We sought the thickness of a film with (010) faces at which the density of states near the Fermi level of WP2 (Cmc2_1) reaches 0.329 states/eV per atom, within 0.010 states/eV per atom. The density of states near the Fermi level was calculated with LDA in VASP. The structures used here had been relaxed with PBEsol. Only 5.6, 11.1, 16.7 and 22.3 Å are available as settings for the runs.

A first calculation at 11.1 Å yields 0.385 states/eV per atom. The value exceeds the target. A second run at 16.7 Å gives 0.327 states/eV per atom. The search stops here, since the result matches 0.329 states/eV per atom within the tolerance.